**Which pressure gives Sc3AlInN5 (R3m) the wanted mean nearest-neighbour distance**

Using PBEsol in VASP, I searched for the pressure at which Sc3AlInN5 (R3m) has a mean nearest-neighbour distance of 2.192 Å, to within 0.001 Å. The available runs cover 0, 2, 4 and 6 GPa and nothing in between.

The first run, at 0 GPa, gives 2.198 Å. With the value too high, I used what is known from physics: pressure usually brings the atoms closer together. That pointed me to 4 GPa, and the run gave 2.185 Å.

From a straight line through the last two runs I expect the target near 1.8 GPa, so I go to 2 GPa, the closest available. The result is 2.192 Å. That is within the tolerance, so I ended the search here after three runs.